# Tuning the density of ZrHf2TiN4 (Cm) by biaxial strain in the (001) plane

We looked for the biaxial strain in the (001) plane at which the density of ZrHf2TiN4 (Cm) comes to 10.211 g/cm³, allowing a tolerance of 0.020 g/cm³. Each run used PET-OMat-S in UPET. Calculations are available only at the following settings: -1.6, -0.8, 0, +0.8 and +1.6 %.

The search begins at +1.6 %, which gives 9.905 g/cm³. The value so far is too low. Since stretching a crystal usually lowers its density, the next setting to try is +0.8 %, which gives 10.007 g/cm³.

A straight-line estimate through the last two runs lands at about −0.80 %. Since −0.8 % is the nearest available setting, that was run next, giving 10.211 g/cm³. That is close enough to the target of 10.211 g/cm³, and the search ends.